For CoNiSi2 (Pmc2_1), we searched for the biaxial strain in the (001) plane yielding a density of 6.30 g/cm³ within 0.01 g/cm³, with each run calculated at the PBEsol level in VASP. Runs can be carried out only at -2.4, -1.6, -0.8 and 0 %, with no intermediate settings.

Starting at 0 %, we obtain 6.22 g/cm³.

With the current value too low, the choice of the next setting follows from the fact that stretching a crystal usually lowers its density. Accordingly, -0.8 % is calculated next and yields 6.28 g/cm³.

This moves toward the target without reaching it, and the next run, further on at -2.4 %, yields 6.38 g/cm³.

Since the target falls between the values at -2.4 % and -0.8 %, we chose -1.6 %, which lies in between, and obtained 6.33 g/cm³.

No available setting reproduces 6.30 g/cm³ within the tolerance. The results for the neighbouring settings -1.6 % and -0.8 % enclose the target, and the one for -0.8 %, 6.28 g/cm³, comes closest. Interpolating linearly between them places the target at about -1.12 %.